# Static permittivity of SrCa2F6 (I4/mmm) as a function of biaxial strain in the (001) plane

Calculations with PBE, carried out in the unnamed plane-wave code, are used to find the biaxial strain in the (001) plane that brings the static permittivity of SrCa2F6 (I4/mmm) to 9.31, within 0.10. Runs exist for -2, -1, 0, +1 and +2 % only.

The search begins at 0 %, with a result of 8.78. This is too low. A single run does not show which way to go, so a second run is made at +1 %. It gives 9.30. Here the result is close enough to 9.31 to fall within the tolerance, which ends the search.